To find an electron affinity of 3.07 eV within 0.05 eV among 14 films with (100) faces, we calculated the candidates one at a time with HSE06@PBE in GPAW 26.7.0. All geometries were relaxed with PBEsol first, and the values here were calculated on those. Earlier calculations have already provided the band gap for all candidates. They are:

<table>
<tr><th>candidate</th><th>crystal structure</th><th>film</th><th>band gap (eV)</th></tr>
<tr><td>AlGa2AsP2(100)</td><td>I-4m2</td><td>3.9 Å</td><td>2.5</td></tr>
<tr><td>MgGeN2(100)</td><td>Pna2_1</td><td>8.2 Å</td><td>2.6</td></tr>
<tr><td>Na2CdSnTe4(100)</td><td>I-42m</td><td>4.1 Å</td><td>2.1</td></tr>
<tr><td>GeO2(100)</td><td>P4_2/mnm</td><td>4.4 Å</td><td>4.2</td></tr>
<tr><td>CaLi2GeO4(100)</td><td>I-42m</td><td>12.8 Å</td><td>5.3</td></tr>
<tr><td>ZnTl2GeSe4(100)</td><td>I-42m</td><td>4.0 Å</td><td>1.4</td></tr>
<tr><td>Cd2HgSe2S(100)</td><td>Imm2</td><td>8.5 Å</td><td>1.9</td></tr>
<tr><td>Al2In3As5(100)</td><td>Imm2</td><td>6.3 Å</td><td>1.0</td></tr>
<tr><td>AlIn2P3(100)</td><td>Imm2</td><td>8.1 Å</td><td>2.1</td></tr>
<tr><td>MgZnO2(100)</td><td>Pmn2_1</td><td>8.2 Å</td><td>3.9</td></tr>
<tr><td>NaInTeSe(100)</td><td>C2/m</td><td>12.0 Å</td><td>2.4</td></tr>
<tr><td>AlB2N3(100)</td><td>I-4m2</td><td>8.1 Å</td><td>2.8</td></tr>
<tr><td>Ta2O5(100)</td><td>Pmmn</td><td>7.7 Å</td><td>4.5</td></tr>
<tr><td>GaAlP2(100)</td><td>Pmn2_1</td><td>7.7 Å</td><td>2.6</td></tr>
</table>

The choice is guided by earlier results for films with (100) faces, where the electron affinity is mostly smaller when the band gap is larger.

The search begins with Na2CdSnTe4(100), at 3.89 eV.

Since that is too high, we pick MgZnO2(100), whose band gap is larger at 3.9 eV. Its result is 3.29 eV.

The last two results, joined by a straight line, point to a band gap near 4.6 eV. Of the remaining crystals, Ta2O5(100) fits best (4.5 eV). Its result is 3.18 eV.

Going by a linear estimate through the last two results, the target needs a band gap of about 5.1 eV. Next is CaLi2GeO4(100), closest at 5.3 eV, which gives 3.06 eV.

So this is the crystal we were looking for.